# Finding the pressure that gives GaP (R-3m) a target mean nearest-neighbour distance

The question is at which pressure the mean nearest-neighbour distance of GaP (R-3m) reaches 2.27 Å, within 0.01 Å. I answered it with MACE-MPA-0 calculations in MACE. The choice is limited to 0, 4, 8 and 12 GPa, so any answer has to be one of those.

The first run, at 0 GPa, gives 2.30 Å.

The value so far is too high. Since pressure usually brings the atoms closer together, the next setting to try is 4 GPa, and that gives 2.27 Å.

That is within the tolerance, so the search stops here.